Selecting a crystal with a target density from crystals of three elements

The aim is to identify, among 11 crystals of three elements, one with a density of 10.0 g/cm³ within 0.3 g/cm³, and to this end the candidates are calculated one at a time with AM05 in VASP. Already known for each candidate is the mean atomic mass, which the following table lists.

```
candidate                  mean atomic mass (u)
CaPd2Ge2 (I4/mmm)                         79.64
SrAuSi3 (I4mm)                            73.77
LaRuSi3 (I4mm)                            64.85
LaRhGe3 (I4mm)                            91.94
CeRh3B2 (P6/mmm)                          78.41
PtTeSe (P3m1)                            133.88
MgGeP2 (I-42d)                            39.72
PbTiO3 (cubic perovskite)                 60.61
SrAlSi (P-6m2)                            47.56
SrMn2P2 (P-3m1)                           51.89
LaRh3C (Pm-3m)                            91.93
```

For crystals of three elements, earlier results indicate that a higher mean atomic mass mostly comes with a higher density. This relation is used to direct the search. The first candidate is SrAlSi, and its density is calculated to be 3.3 g/cm³. Because the value is below the target, PtTeSe is tried next, since its mean atomic mass of 133.88 u is higher. It returns 10.1 g/cm³. It follows that this is the crystal being looked for, found after two runs.